# Searching crystals that contain lead for a wanted formation energy

The goal is a formation energy of -1.22 eV/atom, within 0.10 eV/atom. The candidates are 10 crystals that contain lead. We compute them one by one using r2SCAN+rVV10 in the unnamed plane-wave code. We do know the mean atomic mass of every candidate. The table lists it:

\begin{tabular}{lr}
\hline
candidate & mean atomic mass (u) \\
\hline
ZrTi2Pb3O9 (Cmmm) & 64 \\
Sr2MgNb2PbO9 (P-3m1) & 49 \\
LaNbAlPbO6 (P4\_2/mmc) & 56 \\
SnPb3O (Pm-3m) & 151 \\
TiSnPb2O6 (Fm-3m) & 68 \\
Si2Pb3C (I-4m2) & 115 \\
GePb3Se4 (Pm) & 126 \\
Zn5PbTe3Se3 (P3m1) & 96 \\
ZnPbS2 (P-6m2) & 84 \\
SiPbAs2 (R3m) & 96 \\
\hline
\end{tabular}

Among crystals that contain lead, earlier results link the two properties. A higher mean atomic mass mostly comes with a higher formation energy. That guides the next choice. The search begins with ZrTi2Pb3O9. Its formation energy is -2.63 eV/atom. We fell short. So we pick Zn5PbTe3Se3, which has a higher mean atomic mass of 96 u. The result is -0.56 eV/atom. Draw a straight line through the last two results. It puts the target at a mean atomic mass of about 86 u. Of the crystals left, ZnPbS2 comes nearest, at 84 u. It gives -0.59 eV/atom. That is too high. So we want a crystal whose mean atomic mass is lower. We take TiSnPb2O6, with a mean atomic mass of 68 u. It gives -2.11 eV/atom. Start with the rule that guided the search. Combined with our results, it says the mean atomic mass should lie between 68 u and 84 u. Then compare that with the candidates still untried. There is no overlap. The nearest we came was -0.59 eV/atom, for ZnPbS2. So we stop here without finding the crystal we wanted.